To find the pressure at which HfN (rock salt) has a lattice parameter a of 4.4285 Å, within 0.0030 Å, a series of PET-OMAD-S calculations was run in UPET. Only the settings 0, 3, 6 and 12 GPa were available for the runs.

A first calculation at 0 GPa returns 4.4970 Å.

At this point the result is too high. It is known that pressure usually shortens the lattice parameters. This points the search toward 3 GPa, where the value is 4.4800 Å.

According to a straight line through the previous two runs, the target lies at about 12.1 GPa. At 12 GPa, the setting closest to this, the calculation gives 4.4287 Å.

The result lies within the tolerance, and the search is complete after three runs.